The search covers 14 crystals of space group P4/mmm that contain nitrogen. The goal is an elastic constant C13 of 102.4 GPa within 5.0 GPa, calculated for each candidate in turn with PBEsol in VASP.

Previous calculations supply the volume per atom of all candidates, listed below.

```json
[
  {"candidate": "NbMoN2", "volume per atom (Å³)": 10.19},
  {"candidate": "Sc2InBN4", "volume per atom (Å³)": 11.14},
  {"candidate": "InAlN2", "volume per atom (Å³)": 10.72},
  {"candidate": "Sc2AlGaN4", "volume per atom (Å³)": 10.21},
  {"candidate": "Mg6SbPN2", "volume per atom (Å³)": 15.32},
  {"candidate": "Cd3BN3", "volume per atom (Å³)": 13.30},
  {"candidate": "Li4BN2Cl", "volume per atom (Å³)": 17.12},
  {"candidate": "YMgNO", "volume per atom (Å³)": 12.50},
  {"candidate": "Lu3InN4", "volume per atom (Å³)": 12.89},
  {"candidate": "Hf2CN", "volume per atom (Å³)": 11.76},
  {"candidate": "YGaN2", "volume per atom (Å³)": 12.43},
  {"candidate": "CaMg2BiN", "volume per atom (Å³)": 18.92},
  {"candidate": "GaAlN2", "volume per atom (Å³)": 8.87},
  {"candidate": "Al3InN4", "volume per atom (Å³)": 9.58}
]
```

The choice follows a trend from earlier results for crystals of space group P4/mmm that contain nitrogen. Where the volume per atom is larger, the elastic constant C13 is mostly lower. The search begins with GaAlN2. The calculation yields an elastic constant C13 of 174.7 GPa. Since the value exceeds the target, Lu3InN4 comes next, with a larger volume per atom of 12.89 Å³. It gives 101.9 GPa. The value is close enough to 102.4 GPa, so this crystal is the answer.